**On the pressure required for a given mean nearest-neighbour distance of CoCu2Ag (P4/mmm)**

The task is to find the pressure at which the mean nearest-neighbour distance of CoCu2Ag (P4/mmm) reaches 2.554 Å, within 0.002 Å. This is answered by calculations with EAM in LAMMPS 22 Jul 2025. Calculations can be carried out only at the following settings: 0, 2.5, 5 and 7.5 GPa.

At 5 GPa, the first calculation yields 2.540 Å.

The result so far is too low, and since pressure usually brings the atoms closer together, the setting 2.5 GPa is the appropriate next step. It gives 2.553 Å. The target is thus met within the tolerance, and the search concludes after two runs.